Among 12 crystals of space group P4/nmm, one is sought whose maximum zone-centre phonon frequency without LO shift equals 212 cm⁻¹ within 20 cm⁻¹. The candidates are calculated one after the other with WC in SIESTA.

Earlier calculations give the following values of volume per atom for the candidates.

| candidate | volume per atom (Å³) |
|---|---|
| BaCuSeF | 19.58 |
| BaCuSF | 18.27 |
| MoSO | 13.60 |
| KCdSb | 31.23 |
| CsNaSe | 35.76 |
| SrCuSeF | 17.92 |
| MgAlSi | 18.07 |
| WO3 | 13.98 |
| CaCdPF | 17.79 |
| BaCuTeF | 21.80 |
| CaLiSb | 24.53 |
| NaCuSe | 18.54 |

The choice is guided by earlier results for crystals of space group P4/nmm: where the volume per atom is larger, the maximum zone-centre phonon frequency without LO shift mostly takes a smaller value. The first candidate is WO3, whose maximum zone-centre phonon frequency without LO shift comes out as 1042 cm⁻¹. The value is too high. Taking CsNaSe next, whose volume per atom is 35.76 Å³ and thus larger, gives 195 cm⁻¹. This lies within the tolerance, and the crystal is accordingly the one sought.